The question for this entry: at which pressure does the lattice parameter c of YNbO4 (P-4m2) reach 5.34 Å, within 0.01 Å? We answer it with MACE-MPA-0 calculations in MACE. Only 0, 4, 8, 12 and 16 GPa are available as settings for a run.

A first calculation at 12 GPa yields 5.25 Å.
Our last value was too low, and since pressure usually shortens the lattice parameters, we know where to look next. The run at 8 GPa gives 5.29 Å.
Drawing a straight line through the last two points puts the target near 3.0 GPa. So we go to 4 GPa, which gives 5.34 Å.
This is within the tolerance, and the search is complete after three runs.